## Searching crystals that contain lead for a target minimum direct gap

The task is to find, among 13 crystals that contain lead, a crystal whose minimum direct gap is 1.677 eV within 0.080 eV. Each candidate is calculated in turn with PBEsol, using VASP. Earlier calculations give the volume per atom of each candidate:

```
candidate	structure	volume per atom (Å³)
MgPb2SeS2	P-3m1	23.775
ZrSnPb2O6	Fm-3m	13.854
Zn3Pb5O8	Imm2	18.903
BaTi2PbO6	Imm2	12.613
Sr2HfPbO6	Amm2	14.477
Mg4Pb4SeS7	Cm	26.867
Ca2ZrPbO6	P4/mmm	14.229
Hf2SnPb3O9	P3m1	13.988
MgPb2S3	Pmn2_1	23.886
CdPb3Te4	C2/m	31.762
LaTiAlPbO6	F-43m	11.376
Cd5PbSe3S3	Cm	27.692
Si3Pb3N8	Pm	13.867
```

Among crystals that contain lead, a larger volume per atom mostly goes with a smaller minimum direct gap, as earlier results show. The search uses this to pick candidates.

1. The first candidate is MgPb2S3, with a minimum direct gap of 0.896 eV.
2. This is too low, so the next candidate has a smaller volume per atom: Zn3Pb5O8, at 18.903 Å³. It gives 1.639 eV.

This is the crystal sought. It was found after two runs.